For GaAs (zinc blende), we are looking for the pressure that gives a lattice parameter a of 5.66 Å within 0.01 Å. Each run is a PBE calculation in GPAW 26.7.0. The available settings are 0, 2, 4 and 6 GPa, and nothing in between can be run.

Starting from 0 GPa, we get 5.77 Å.

So far the result is too high. Since pressure usually shortens the lattice parameters, we moved to 4 GPa next, and that gave 5.66 Å. That is within the tolerance, so the search ends here after two runs.